The target was a density of states near the Fermi level of 0.39 states/eV per atom for CoNiSi2 (Pmc2_1), with a tolerance of 0.01 states/eV per atom, and the setting to find was the thickness of a film with (010) faces. All runs used rev-vdW-DF2 in VASP. The geometries came from an earlier relaxation with PBEsol. The set of settings open to calculation was 5.7, 11.5, 17.2 and 23 Å, and nothing else.

The starting point was 5.7 Å, and the run there gave 0.75 states/eV per atom. The result from the first run, made at an end setting, was too high. Because no setting existed past that end, the search could only continue in one direction, and 17.2 Å gave 0.42 states/eV per atom. Still not far enough, though the direction was right, so I continued to 23 Å. That gave 0.39 states/eV per atom. The result was within the tolerance, which ended the search after three runs.